**Finding the biaxial strain in the plane normal to [001] at which CaF2 (fluorite) has a given band gap**

We want the band gap of CaF2 (fluorite) to be 7.15 eV, within 0.02 eV. The question is which biaxial strain in the plane normal to [001] gives this. Calculations with PBEsol in the unnamed plane-wave code answer it. The allowed settings are -1.45, 0, +0.62 and +2.25 %. We cannot run a calculation at any other setting.

We start at 0 %. The result is 7.25 eV.

Too high. With one point we cannot tell which way to move. So we try +0.62 %. The result is 7.16 eV.

This meets the target of 7.15 eV within the tolerance. The search took two runs.